To find, among 13 films with (010) faces, the one with an ionisation energy of 5.53 eV, within 0.06 eV, I calculated the candidates one by one using r2SCAN in GPAW 26.7.0. The following table gives the band gap of all the candidates, as found in earlier calculations.

| candidate | crystal structure | film | band gap (eV) |
|---|---|---|---|
| CsGeBr2Cl(010) | Cm | 16.0 Å | 2.6 |
| CsCN(010) | Amm2 | 8.6 Å | 5.0 |
| CaH2(010) | Pnma | 7.1 Å | 3.7 |
| Al6SbAs3P2(010) | Cm | 12.1 Å | 1.8 |
| Al2Se3(010) | Cc | 13.4 Å | 2.4 |
| SiSn(010) | Imm2 | 7.4 Å, H-capped | 1.2 |
| AlBN2(010) | Cm | 6.7 Å | 2.5 |
| ZnCu2GeSe2S2(010) | Pmn2_1 | 13.2 Å | 0.9 |
| Ga2InAs3(010) | Cmc2_1 | 10.6 Å | 1.2 |
| Zn5Te4Se(010) | Cm | 8.5 Å | 2.3 |
| Ge2TeSe(010) | Cm | 4.0 Å | 1.1 |
| AlAgO2(010) | Pna2_1 | 3.4 Å | 1.9 |
| YNbO4(010) | Imm2 | 9.9 Å | 3.9 |

Earlier results for films with (010) faces show that those with a larger band gap mostly have a higher ionisation energy, and I used this to guide the choice.

The search began with YNbO4(010), at 6.95 eV. This was too high, which called for a smaller band gap. I chose SiSn(010) at 1.2 eV, and the result was 4.83 eV. From a straight line through the last two results I estimated a band gap of about 2.1 eV, and Zn5Te4Se(010), at 2.3 eV, was the closest one still untried. Its result was 5.54 eV. That matches 5.53 eV, so this crystal is the one the search was after.